# Matching a target density within a set of crystals of three elements

This search asks which of 14 crystals of three elements reaches a density of 8.6 g/cm³, with a tolerance of 0.3 g/cm³. The calculations use PBE in VASP and treat the candidates one by one. Before calculating anything, we collect the known mean atomic mass of every candidate in a table.

| candidate | mean atomic mass (u) |
|---|---|
| ScCo3B2 (P6/mmm) | 40.56 |
| EuMnO2 (R-3m) | 59.72 |
| Li2GdIn (Heusler) | 71.49 |
| CuAu2Sn3 (P-3m1) | 135.60 |
| Ga8PN7 (Fm-3m) | 42.93 |
| Al5GaN6 (P3m1) | 24.06 |
| Mn2PdPt (P4/mmm) | 102.84 |
| MnFeCo2 (P4/mmm) | 57.16 |
| GaAuTe2 (Cmmm) | 130.47 |
| V2ZnSe4 (spinel) | 69.02 |
| Li2CuSn (Heusler) | 49.03 |
| RbNaSe (Cmcm) | 62.48 |
| ZrSiO4 (Pmmm) | 30.55 |
| AlIn5N6 (P31m) | 57.09 |

Earlier results for crystals of three elements show that those with a higher mean atomic mass mostly have a higher density as well, and we can use this to guide our choice.

We begin with MnFeCo2, whose density comes out as 8.1 g/cm³. Since the result is too low, the next candidate should have a higher mean atomic mass. RbNaSe, at 62.48 u, gives 2.9 g/cm³. The result for RbNaSe has moved away from the target, against our rule of thumb, which shows that the mean atomic mass is not all that matters. We continue the search from here. To bring the value up toward the target, we pick a crystal with a higher mean atomic mass, namely CuAu2Sn3 with 135.60 u. It yields 10.1 g/cm³. Estimate by straight line: mean atomic mass ≈ 120.37 u. Next GaAuTe2 (130.47 u): 8.7 g/cm³. So this is the crystal we were looking for, with a result close enough to 8.6 g/cm³. The search took four runs.